A search through crystals of three elements for a wanted value of effective hole mass

The task is to find, among 11 crystals of three elements, one whose effective hole mass is 0.7 mₑ to within 0.1 mₑ. Each candidate is calculated in turn with r2SCAN in GPAW.

The table below lists the band gap for each candidate, taken from earlier calculations.

| candidate | band gap (eV) |
|---|---|
| MgZnO2 (Pmmn) | 2.77 |
| CaCu2O2 (I4_1/amd) | 1.70 |
| Si4Ge5Sn (I-4) | 0.78 |
| AlInO3 (P6_3/mmc) | 3.05 |
| SrIn2Se4 (Cccm) | 2.22 |
| Sr2ZnAs2 (I4/mmm) | 0.73 |
| Al4AsP3 (Cm) | 1.81 |
| Li6BiSb (P4/mmm) | 0.77 |
| ZnHg2S3 (P3m1) | 0.44 |
| Zn5SnTe6 (P3m1) | 0.51 |
| Pb2SeS (P4/nmm) | 0.59 |

For crystals of three elements, earlier results suggest that the effective hole mass tends to be larger when the band gap is larger. We let this guide the search. A calculation for Al4AsP3 comes first and yields 0.3 mₑ. This is too low, so we turn to a crystal with a larger band gap: MgZnO2, with 2.77 eV. It gives 1.3 mₑ. A straight line through the last two results puts the target at a band gap of about 2.19 eV. Of the remaining crystals, SrIn2Se4 comes nearest (2.22 eV), and it gives 0.7 mₑ. That matches the target of 0.7 mₑ, and the search is complete.